Using SevenNet-l3i5+D3(BJ) in SevenNet, we determine the biaxial strain in the (001) plane at which AlIn4As4P (Cm) attains a mean nearest-neighbour distance of 2.554 Å, to within 0.001 Å. We compute this quantity only at -1, 0, +1 and +2 %.

A first calculation at 0 % gives 2.546 Å.

So far the value is too low. The known trend that stretching a crystal usually moves its atoms apart points toward +1 %, and the run there produces 2.554 Å. With this value inside the tolerance around the target of 2.554 Å, the search concludes.